The effective hole mass of BaO2 (I4/mmm) should come to 2.725 mₑ (tolerance 0.004 mₑ). The pressure is varied, and each setting is calculated with PBEsol in Quantum ESPRESSO. Calculations are limited to 0, 2.5, 5, 7.5 and 10 GPa.

The first setting tried is 0 GPa, which gives 2.805 mₑ. Too high on the first run, which already used an extreme setting. The remaining choices all lie on one side. Trying 2.5 GPa: 2.766 mₑ. The last two runs, joined by a straight line, put the target near 5.1 GPa. Next is 5 GPa, the nearest available, with 2.732 mₑ. Continuing past the last setting, 7.5 GPa is tried and yields 2.713 mₑ. Search ends without a match. 5 GPa and 7.5 GPa are adjacent settings, and 2.725 mₑ falls between their results. Neither is within the tolerance. The nearer one is 5 GPa, with 2.732 mₑ. Linear interpolation puts the target at about 5.9 GPa.